### On the dependence of the volume per atom of Si3N4 (P31c) on biaxial strain in the (0001) plane

The aim is to find, by calculation with PBE in VASP, the biaxial strain in the (0001) plane for which the volume per atom of Si3N4 (P31c) equals 10.525 Å³ within 0.020 Å³. Calculations are available at -3, -2, -1 and 0 % and at no other settings.

We begin at 0 %, where the calculation yields 10.677 Å³.
It is known that stretching a crystal usually gives it more volume. Given a value that is too high, the search turns to −2 %, where the result is 10.381 Å³.
A linear estimate from the last two results puts the target near −1.0 %. The closest setting that can be used is −1 %, where the result is 10.530 Å³.
That is close enough to the target of 10.525 Å³, so no further run is needed.